Calculations with PBEsol in FLEUR MaX-R8.1 were used to establish the strain along [001] under uniaxial stress at which Li2O (antifluorite) attained a band gap of 4.72 eV, with a tolerance of 0.01 eV. Before the properties were calculated, each structure had been relaxed at the r2SCAN level. The grid of settings comprised 0, +1.5, +3 and +4.5 % only.

A first calculation was made at 0 % and gave 4.89 eV. Since the result from the extreme setting used first was too high, all remaining candidates lay on one side of it. The run with +1.5 % followed and yielded 4.83 eV.

According to a linear estimate based on the last two runs, the target lay at about +4.3 %. The next run was therefore made at +4.5 %, giving 4.72 eV. This lay close enough to the target of 4.72 eV, and the search stopped after three runs.